Screening crystals that contain niobium for a target mean nearest-neighbour distance

Aim: among 11 crystals that contain niobium, find one with a mean nearest-neighbour distance of 2.6415 Å, within 0.0300 Å. Candidates are calculated one by one with PBE in GPAW.

The table gives the known mean atomic mass for every candidate.

```
candidate           mean atomic mass (u)
NbNi3 (Pmmn)                        67.2
Na2TaNbO6 (P4/mmm)                  41.6
NbW2Si5Ge (Cm)                      74.8
TiNb7 (P2/m)                        87.3
Rb3NbS4 (I-42m)                     59.7
Zr3NbC4 (Pm-3m)                     51.8
TaNbAl2O8 (Cm)                      38.0
Nb2GaAsS4 (P-3m1)                   57.3
NbSi2B (R3m)                        40.0
NbPb2BiO6 (P4/mmm)                  81.2
Ta3Nb (Cmmm)                       158.9
```

Since a higher mean atomic mass has mostly meant a larger mean nearest-neighbour distance for crystals that contain niobium in earlier results, the next candidate is picked by its mean atomic mass. First candidate: Nb2GaAsS4, with a mean nearest-neighbour distance of 2.5112 Å. To go up, the next choice is NbW2Si5Ge, whose mean atomic mass of 74.8 u is higher. It gives 2.6460 Å. With this result the search has found its crystal, after two runs.